# AlGa7As5P3 (Cm): finding the strain along [001] under uniaxial stress that gives the wanted transverse strain

For AlGa7As5P3 (Cm), which strain along [001] under uniaxial stress gives a transverse strain of 0.3 %? A result within 0.1 % counts. We find out with PBE in VASP. The calculations can be done at -3, -1.5, +1.5 and +3 %. No other settings are available.

First run: at +3 %, we get -0.6 %.
The last value was too low. Since a crystal that is stretched in one direction usually shrinks across it, the right move is toward -1.5 %. The result there is 0.3 %.
That is within the tolerance, so the search stops here.